At which biaxial strain in the (001) plane does YSc2InN4 (P2/m) attain a volume per atom of 12.846 Å³, within 0.030 Å³? PBEsol calculations in CP2K 2026.2 address this. We considered exclusively the values 0, +1.2, +2.4 and +3.6 %.

A first calculation at 0 % returns 12.407 Å³. The value so far is too low. Since stretching a crystal usually gives it more volume, the next run uses +1.2 % and gives 12.630 Å³.

From a straight line through the two latest results, the target lies near +2.4 %. We use +2.4 %, the closest setting, and obtain 12.854 Å³. The result agrees with the target of 12.846 Å³ within the tolerance, and the search is complete.

Below, the runs appear in the order in which they were made.

\begin{tabular}{lr}
\hline
strain (\%) & volume per atom (Å³) \\
\hline
0 & 12.407 \\
1.2 & 12.630 \\
2.4 & 12.854 \\
\hline
\end{tabular}